Our question is which of 8 crystals of space group R3m has a bulk modulus of 12 GPa, allowing a tolerance of 2 GPa. We calculate the bulk modulus with PET-OMat-S in UPET, one candidate after another. Earlier calculations have already provided the mean nearest-neighbour distance for every candidate, as shown in the table below.

```
candidate,mean nearest-neighbour distance (Å)
Si4Ge4SnC,2.298
Al4In3As4P3,2.481
Zn4CdS5,2.373
Rb4MoSeS3,2.813
Ga3In4AsP6,2.480
GaIn3Sb4,2.805
Al4AsP2N,2.221
CoCuTeSe,2.521
```

For crystals of space group R3m, earlier results suggest that a larger mean nearest-neighbour distance usually goes together with a lower bulk modulus. This gives us a useful hint about which candidate to try next.

We begin with Zn4CdS5, whose bulk modulus comes out as 65 GPa. The result is too high. Following our rule, we turn to GaIn3Sb4, which has a larger mean nearest-neighbour distance of 2.805 Å, and obtain 38 GPa. Since the result is too high, the next candidate should have a larger mean nearest-neighbour distance. Rb4MoSeS3, at 2.813 Å, gives 13 GPa. That is close enough to 12 GPa, which makes this crystal the one we wanted. We needed three runs to find it.